# Density of MoSe2 (P6_3/mmc) as a function of strain along [0001] under uniaxial stress

This section determines the strain along [0001] under uniaxial stress for which the density of MoSe2 (P6_3/mmc) is 7.05 g/cm³ within 0.01 g/cm³. All runs use r2SCAN+D3(BJ) in VASP. Runs are available at -3, -2, -1 and 0 % and at no intermediate or further settings.

A first run at 0 % results in 6.87 g/cm³. So far the result is too low. From physics, stretching a crystal usually lowers its density. Accordingly, -2 % was run next, and it gave 6.99 g/cm³. Drawing a straight line through the last two points puts the target near -3.0 %. The run at -3 %, the nearest available setting, gives 7.05 g/cm³. This meets the target within the tolerance. The search stops here, with three runs made in total.